At which biaxial strain in the (010) plane does the minimum direct gap of Hf2GeSnO8 (Cmmm) reach 1.820 eV, within 0.030 eV? Calculations with WC in GPAW answer this. Before these calculations, each structure was relaxed with r2SCAN. Calculations can be run at -1.5, -0.75, 0, +0.75 and +1.5 % and at no other settings.

The search starts at 0 % with a result of 1.948 eV.

The value is too high. With only one run the direction is unknown, so the next run probes −0.75 % and gives 2.086 eV.

The linear estimate from the last two runs is about +0.70 %. The next run uses the nearest available setting, +0.75 %, and gives 1.829 eV.

The result lies within the tolerance of the target, and the search stops after three runs.